Target: a Debye temperature of 403 K for LiCl (rock salt), within 7 K. Variable: share of Cl replaced by Br. Method: PBE in Quantum ESPRESSO. The available settings are limited to 0, 25, 50, 75 and 100 %.

Starting at 25 %, the calculation gives 350 K.

The result falls short of the target, but one point does not fix the direction. Second run at 50 %: 311 K.

The value moved away from the target, so the next run is on the other side, at 0 %. It gives 404 K.

The target is 403 K, and this result is within tolerance. The search ends after three runs.

Interpolation between runs puts exactly 403 K at about 0.5 %.